## Crystals that contain phosphorus: selection by effective electron mass

Among 11 crystals that contain phosphorus, a crystal with an effective electron mass of 0.08 mₑ ± 0.02 mₑ is sought. Candidates are calculated one by one with PBE in VASP.

Values of the band gap from earlier calculations are given for each candidate in the table below.

```
candidate	band gap (eV)
Al5GaSb3As2P (Pm)	0.528
MgGePN (P3m1)	1.333
AlGa2In3AsP5 (P1)	0.705
Ga4As3P (P-43m)	0.478
Al6As3P2N (P31m)	0.695
Ag2P2Te3S3 (Cm)	0.650
GaIn4P5 (I-4m2)	0.535
Ga4As3P (R3m)	0.405
Ga6PN5 (P31m)	1.173
Al6AsP5 (P3m1)	1.622
Al2B3PN4 (Imm2)	0.949
```

Among crystals that contain phosphorus, a larger band gap mostly goes with a larger effective electron mass, according to earlier results. The choice of the next candidate follows this trend. Run 1: Ag2P2Te3S3, effective electron mass 1.18 mₑ. Above target, so the next choice is Ga4As3P (P-43m), with a smaller band gap of 0.478 eV. It yields 0.03 mₑ. A straight line through the previous two results gives a band gap of about 0.485 eV for the target. Next is Al5GaSb3As2P (0.528 eV), the nearest remaining, with 0.09 mₑ. With a deviation from 0.08 mₑ inside the tolerance, this crystal is the one sought.